**Searching among crystals that contain ruthenium for a given volume per atom**

The task is to find, among 10 crystals that contain ruthenium, a crystal whose volume per atom is 13.22 Å³ within 0.08 Å³. Each candidate is calculated in turn with revTPSS, using VASP.

For every candidate the mean atomic mass is known beforehand, as listed here.

```
candidate,structure,mean atomic mass (u)
PdRu,P4/nmm,103.75
Al2CoRu,P4mm,53.49
Ni3RuSi2Ge2,Pm,59.82
GaRu3,Cu3Au type,93.23
TaRu,P4/mmm,141.01
NbRuN2,P4/mmm,55.50
GaRu,CsCl type,85.40
TiRu,CsCl type,74.47
AlGaRu2,P4/mmm,74.71
VRu,CsCl type,76.01
```

Earlier results for crystals that contain ruthenium show that those with a higher mean atomic mass mostly have a larger volume per atom. We use this to guide the choice.

1. For the first candidate, PdRu, we obtain a volume per atom of 14.05 Å³.
2. To bring the value down, we move to GaRu, whose mean atomic mass of 85.40 u is lower. Its result is 13.35 Å³.
3. Drawing a straight line through the two most recent results, we expect the target near a mean atomic mass of 81.99 u. The closest remaining candidate is VRu, at 76.01 u, which yields 13.22 Å³.

With this result we have found the crystal sought, and the search ends.